# Which crystal to pick among crystals that contain tin for a target mean nearest-neighbour distance

Which of 11 crystals that contain tin has a mean nearest-neighbour distance of 2.621 Å, within 0.040 Å? The mean nearest-neighbour distance was calculated with HSEsol+SOC in the unnamed plane-wave code, one candidate at a time. The mean atomic mass of every candidate is already known and is listed below.

```
candidate            mean atomic mass (u)
SiGe4SnN8 (Pm)                       39.2
Si2Ge3SnN8 (Pm)                      36.1
Ni5Cu4Pd3Sn4 (Pmmm)                  83.9
Ni7Cu4PdSn4 (Pmmm)                   77.9
Ge5SnN8 (Pm)                         42.4
ScHfSn (P4/nmm)                     114.1
CuPd2Sn (Pmmm)                       98.8
NiCu2Pd3Sn2 (Pmmm)                   92.8
Si5SnN8 (Pm)                         26.5
Ni2CuSn (Pmmm)                       74.9
Si3Ge2SnN8 (Pm)                      32.9
```

Among crystals that contain tin, a higher mean atomic mass has mostly gone with a larger mean nearest-neighbour distance in earlier results, and the search uses this.

The search begins with NiCu2Pd3Sn2, which gives 2.666 Å. The result lies above the target. We therefore moved to a lower mean atomic mass and tried Ni5Cu4Pd3Sn4 (83.9 u), which gives 2.635 Å. The search is finished: this is the crystal that was sought, found after two runs.